The question here is what thickness of a film with (001) faces brings the density of states near the Fermi level of ZrSi2 (Cmcm) to 0.49 states/eV per atom, within 0.01 states/eV per atom. Runs with r2SCAN in VASP are used to find it. The calculations use structures that had first been relaxed with PBE. Within this data set, results can only be looked up at 3.7, 5.5, 7.4 and 9.2 Å.

The first setting tried is 9.2 Å, and the result is 0.37 states/eV per atom.

The search started at one end of the available settings. That first value is too low, so the remaining candidates all lie on one side, and 5.5 Å comes next. Its result is 0.47 states/eV per atom.

The last step went the right way but not far enough, so the next run is at 3.7 Å, further on. It gives 0.49 states/eV per atom.

This meets the target of 0.49 states/eV per atom within the tolerance. The search took three runs in total.